## Which of the crystals of two elements has the wanted lattice thermal conductivity at 300 K

The task: among 9 crystals of two elements, find one with a lattice thermal conductivity at 300 K of 16.47 W/(m K), within 1.00 W/(m K). Each candidate is calculated in turn with PBEsol in GPAW 26.7.0.

Earlier calculations give the Debye temperature of each candidate. The table lists them.

| candidate | structure | elastic Debye temperature (K) |
|---|---|---|
| GeSe2 | I-42d | 169.74 |
| BaCl2 | fluorite | 199.65 |
| Li2S | antifluorite | 588.89 |
| GeSe | R3m | 293.19 |
| Si2Sn | I-4m2 | 377.16 |
| MgSe | wurtzite | 237.07 |
| AlF3 | R-3c | 635.66 |
| Si5Ge3 | P-43m | 480.81 |
| CeO2 | fluorite | 472.87 |

A rule from earlier results applies to crystals of two elements. Those with a higher Debye temperature mostly have a higher lattice thermal conductivity at 300 K. So the Debye temperature guides the choice.

Candidate one is Li2S. Its calculated lattice thermal conductivity at 300 K is 13.78 W/(m K). This falls short. A higher Debye temperature should help, so AlF3 is tried. Its Debye temperature is 635.66 K, its result 16.50 W/(m K). The result matches 16.47 W/(m K) within the tolerance. The search among the crystals stops here.